We search 8 crystals of three elements for one with a minimum direct gap of 3.80 eV, within 0.10 eV, and calculate the minimum direct gap with mBJ in VASP 6.6.1 for one candidate at a time. Before these calculations, r2SCAN relaxes all crystal structures.

Below, we list the mean atomic mass of each candidate, available before the search.

```
candidate                  mean atomic mass (u)
Ga2InSb3 (Imm2)                          103.26
K2SiF6 (Fm-3m)                            24.47
Y2Ti2O7 (Fd-3m)                           35.05
MgSnS3 (Cm)                               47.84
Sr2ZnN2 (I4/mmm)                          53.73
AgNbO3 (cubic perovskite)                 49.75
Ga5InN6 (R3)                              45.62
GeTe2O6 (P2_1/c)                          47.09
```

For crystals of three elements, earlier results show that the minimum direct gap mostly falls as the mean atomic mass rises, with a higher mean atomic mass giving a smaller minimum direct gap. This steers the search.

The first candidate is AgNbO3, and its minimum direct gap comes out at 1.67 eV. The result is too low, so we move to a crystal with a lower mean atomic mass: Y2Ti2O7, with 35.05 u. It gives 3.79 eV. The result identifies this crystal as the one sought, which completes the search.